Calculations with PBE+U in VASP are used to search 11 crystals of space group Imma that contain oxygen for one with a lattice parameter a of 6.200 Å, within 0.020 Å. Only one candidate is calculated at a time. The following table gives the known mean atomic mass of every candidate.

```json
[
  {"candidate": "MgVPtO4", "mean atomic mass (u)": 48},
  {"candidate": "LiHfCoO4", "mean atomic mass (u)": 44},
  {"candidate": "Li2MnNiO4", "mean atomic mass (u)": 24},
  {"candidate": "CrAlFeO4", "mean atomic mass (u)": 28},
  {"candidate": "CdFeCoO4", "mean atomic mass (u)": 42},
  {"candidate": "NaMnNiO4", "mean atomic mass (u)": 29},
  {"candidate": "ZnCrAlO4", "mean atomic mass (u)": 30},
  {"candidate": "MnAlInO4", "mean atomic mass (u)": 37},
  {"candidate": "Tb2MnSbO7", "mean atomic mass (u)": 55},
  {"candidate": "V2PdO4", "mean atomic mass (u)": 39},
  {"candidate": "CrCoRuO4", "mean atomic mass (u)": 39}
]
```

Earlier results for crystals of space group Imma that contain oxygen show that those with a higher mean atomic mass mostly have a larger lattice parameter a. This is used to guide the choice of the next candidate.

The search is begun with CrCoRuO4, for which 5.673 Å is obtained. Since the result falls short of the target, the next candidate should have a higher mean atomic mass. MgVPtO4 is chosen (48 u), and 6.195 Å is obtained. This meets the target: MgVPtO4 gives 6.195 Å.